This section determines the biaxial strain in the (10-10) plane that brings the mean nearest-neighbour distance of LaSc2GaO6 (R3) to 2.014 Å within 0.001 Å. The calculations use PET-OMAD-S+D3(BJ) in UPET. We can run the calculation only at -3.6, -2.4, -1.2 and 0 %.

A first calculation at 0 % returns 2.040 Å. The value so far is too high. Since stretching a crystal usually moves its atoms apart, the next run moves to -2.4 %, which gives 2.019 Å. The previous step moves toward the target but stops short of it. A run further on, at -3.6 %, returns 2.012 Å. The settings -3.6 % and -2.4 % are neighbours, and the target 2.014 Å lies between their results, yet neither result falls within the tolerance. The closer of the two is -3.6 %, with 2.012 Å. A straight line between the two results reaches the target at about -3.3 %.